# Finding a crystal with a given effective hole mass among crystals that contain indium

The question is which of 10 crystals that contain indium has an effective hole mass of 0.292 mₑ, within 0.040 mₑ. The effective hole mass is calculated for one candidate at a time, with SCAN in VASP. Before these calculations, the structures were relaxed with another method. That method was PBEsol.

Earlier calculations give the band gap of each candidate. The table lists them.

| candidate | band gap (eV) |
|---|---|
| Sc5InN6 (C2/m) | 1.106 |
| Al2InB3N6 (P3m1) | 0.926 |
| AlIn2Sb2P (I-4m2) | 0.472 |
| Ga2InAs2P (I-4m2) | 0.681 |
| Al5InAs4P2 (Pmm2) | 1.512 |
| Al2GaIn2P5 (Cm) | 1.855 |
| AlInP2 (Pmn2_1) | 1.861 |
| Sc3In2N5 (R-3m) | 1.597 |
| Sc2Al2GaInN6 (P1) | 2.479 |
| LuGa2InO6 (P-3m1) | 2.448 |

Within crystals that contain indium, crystals with a larger band gap mostly show a larger effective hole mass. This comes from earlier results. It guides which candidate we try.

We start with Sc3In2N5. The calculation gives 0.417 mₑ.

This result is too high. A crystal with a smaller band gap is tried next. That is Al5InAs4P2, with a band gap of 1.512 eV. It gives 0.283 mₑ.

This value is close enough to 0.292 mₑ. The search is complete after two runs.